**Selection of a crystal by band gap from crystals of space group I-4m2 that contain phosphorus**

We sought, among 11 crystals of space group I-4m2 that contain phosphorus, a crystal with a band gap of 1.30 eV to within 0.06 eV. Candidates were calculated one after another with PBE using Quantum ESPRESSO. Structural relaxation had been carried out beforehand using PBEsol. The candidates and their previously known mean atomic mass are as follows.

```
candidate	mean atomic mass (u)
Al2InAsP2	50.9
Ga2InAsP2	65.2
AlGa2P3	43.2
AlIn2P3	58.3
Al5SbAs2P2	46.8
Ga2InP3	57.9
LaYP2O8	34.8
InB2AsP2	45.6
In5As2P3	81.7
Ga5SbAs2P2	68.2
In5SbAs2P2	90.8
```

Earlier results establish a tendency within crystals of space group I-4m2 that contain phosphorus: those with a higher mean atomic mass mostly have a smaller band gap. The candidates were chosen with this in mind.

We began with Al2InAsP2, for which the band gap is 1.54 eV. With the value above the target, the search moved to AlIn2P3, a crystal with a higher mean atomic mass (58.3 u), which gives 1.33 eV. As this value matches the target within the tolerance, the search ends with this crystal, after two runs in total.